Calculations with PET-OMat-S in UPET are used to determine the biaxial strain in the (100) plane at which the volume per atom of MnCoNiPd (Pmmm) comes to 12.27 Å³, within a tolerance of 0.02 Å³. In answering it, we can draw only on calculations at -3, -2, -1 and 0 %, the settings at which runs are possible.

The first run, at 0 %, gives 12.52 Å³. The result up to this point is too high. It is known that stretching a crystal usually gives it more volume, so the setting has to be shifted accordingly, and with -2 % the calculation gives 12.28 Å³. Since this is within the tolerance, no further runs are needed, and the search ends after two runs.